Here the search runs over 9 crystals of space group Imm2: the aim is a maximum zone-centre phonon frequency without LO shift of 171.2 cm⁻¹, within 8.0 cm⁻¹, and each candidate is calculated on its own with r2SCAN in the unnamed code. Each candidate comes with a known mean atomic mass, listed here:

\begin{tabular}{lr}
\hline
candidate & mean atomic mass (u) \\
\hline
In5As4P & 90.48 \\
Ga2Se3 & 75.27 \\
ZnHg2Te3 & 141.56 \\
Ga5SbAs4 & 77.01 \\
MgCdHg3Te5 & 137.65 \\
ZnCdHgSe3 & 102.55 \\
Zn2CdO3 & 48.53 \\
Hg3Te2Se & 155.99 \\
AlGa2SbAs2 & 73.01 \\
\hline
\end{tabular}

Looking at earlier results for crystals of space group Imm2, a higher mean atomic mass generally comes with a lower maximum zone-centre phonon frequency without LO shift. This trend, limited to crystals of space group Imm2, shapes the search.

The first candidate is ZnCdHgSe3, with a maximum zone-centre phonon frequency without LO shift of 202.3 cm⁻¹. The last result is too high. Going to a higher mean atomic mass means MgCdHg3Te5, with 137.65 u, and its result is 260.8 cm⁻¹. MgCdHg3Te5 goes the wrong way, which shows that the mean atomic mass alone does not decide the outcome. The search continues. To bring the value down, the next choice has a higher mean atomic mass: Hg3Te2Se, at 155.99 u, giving 160.4 cm⁻¹. A straight line through the last two points suggests a mean atomic mass near 154.02 u. Of those left, ZnHg2Te3 (141.56 u) comes closest, and yields 170.5 cm⁻¹. This crystal is the one the search set out to find.